r2SCAN calculations in VASP 6.6.1, one candidate at a time, are used to find which of 8 crystals of space group Cmmm that contain molybdenum has a Fermi velocity of 6.1 ×10⁵ m/s to within 0.1 ×10⁵ m/s. The crystal structures had been relaxed with PBEsol before these calculations. Candidates with their known mean atomic mass:

| candidate | mean atomic mass (u) |
|---|---|
| TaMo | 138.4 |
| CrMo | 74.0 |
| WMo | 139.9 |
| AgMo | 101.9 |
| Nb2WMo | 116.4 |
| WMo3 | 117.9 |
| TiMo | 71.9 |
| NbMo | 94.4 |

Among crystals of space group Cmmm that contain molybdenum, a higher mean atomic mass has mostly gone with a higher Fermi velocity in earlier results. The search uses this to pick candidates.

The first candidate is WMo3. Its Fermi velocity comes out as 7.7 ×10⁵ m/s. The result is too high. Moving to a lower mean atomic mass, CrMo at 74.0 u gives 6.1 ×10⁵ m/s. The result is close enough to 6.1 ×10⁵ m/s, and the search ends with this crystal.